Goal: among 13 crystals of space group Amm2, one with a density of 4.64 g/cm³, within 0.10 g/cm³. The density is calculated per candidate with PBE in the unnamed plane-wave code.

Each candidate's mean atomic mass is already available. The table lists it.

```
candidate  mean atomic mass (u)
PbTeS4                       77
Al3WB2                       48
BaTiO3                       47
ZrB4C                        24
WSi4                         59
AgSn2SeI3                   115
Ge2Sb2Se                     94
Al3Si2I                      44
MnO                          35
AlH5                          5
BaTlN                       119
Tl3ICl2                     135
CdHg3Se4                    129
```

Within crystals of space group Amm2, earlier results show that the density is mostly higher when the mean atomic mass is higher. Candidates are chosen with this in mind. The first candidate is PbTeS4. Its density comes out as 4.87 g/cm³. We need a lower value and therefore a lower mean atomic mass. The next candidate, WSi4 (59 u), yields 6.42 g/cm³. Against expectation, WSi4 moved the result away from the target. The mean atomic mass alone does not decide, and the search continues. We need a lower value and therefore a lower mean atomic mass. The next candidate, ZrB4C (24 u), yields 4.61 g/cm³. This crystal meets the target of 4.64 g/cm³, and the search stops here.